# Finding the pressure for a target lattice parameter a in RuMoN (I-4m2)

The workflow varies the pressure for RuMoN (I-4m2). It stops when the calculated lattice parameter a is within 0.0020 Å of 4.1528 Å. All runs use PBE in the unnamed plane-wave code. Runs are possible only at the following settings: 0, 4, 8 and 12 GPa.

The first run is at 12 GPa. It gives 4.1151 Å. The current value is too low. It is known that pressure usually shortens the lattice parameters. The search therefore moves to 8 GPa, which gives 4.1270 Å. Fitting a straight line to the last two runs gives an estimate of -0.7 GPa. The run is made at 0 GPa, the nearest available setting. The result is 4.1527 Å. This value lies within the tolerance. The search is complete after three runs.